**The change in volume per atom of magnesium-doped crystals that contain arsenic: a targeted search**

Which of 9 magnesium-doped crystals that contain arsenic has a change in volume per atom of 0.633 %, within 0.020 %? The change in volume per atom was calculated for one candidate at a time with PBE in GPAW 26.7.0. The distance to the site's neighbours of each candidate is known from earlier calculations and is listed in the table below.

<table>
<tr><th>candidate</th><th>crystal structure</th><th>defect</th><th>mean distance to neighbours (Å)</th></tr>
<tr><td>AlIn2AsP2</td><td>P3m1</td><td>Mg-doped, cell of 24 atoms</td><td>2.558</td></tr>
<tr><td>GaAlAs2</td><td>Cm</td><td>Mg-doped, cell of 24 atoms</td><td>2.572</td></tr>
<tr><td>AlGa2As3</td><td>P3m1</td><td>Mg-doped, cell of 36 atoms</td><td>2.584</td></tr>
<tr><td>CaZn2As2</td><td>P-3m1</td><td>Mg-doped, cell of 30 atoms</td><td>2.622</td></tr>
<tr><td>AlGa2SbAs2</td><td>P3m1</td><td>Mg-doped, cell of 24 atoms</td><td>2.691</td></tr>
<tr><td>NaMnAs</td><td>P4/nmm</td><td>Mg-doped, cell of 24 atoms</td><td>2.638</td></tr>
<tr><td>Al4Ga3As7</td><td>R3m</td><td>Mg-doped, cell of 42 atoms</td><td>2.578</td></tr>
<tr><td>AlInSbAs</td><td>R3m</td><td>Mg-doped, cell of 28 atoms</td><td>2.677</td></tr>
<tr><td>Al2InAs3</td><td>P3m1</td><td>Mg-doped, −1% biaxial strain in the (0001) plane, cell of 24 atoms</td><td>2.559</td></tr>
</table>

In earlier results for magnesium-doped crystals that contain arsenic, crystals with a larger distance to the site's neighbours have mostly shown a smaller change in volume per atom. This observation is used to choose among the candidates. The search begins with Mg-doped AlInSbAs, which gives -0.758 %. The value lies below the target. Mg-doped Al4Ga3As7, whose distance to the site's neighbours is smaller at 2.578 Å, is therefore calculated next and gives 0.652 %. Since the value is within the tolerance, this crystal is identified as the one sought, and no further candidates need to be examined.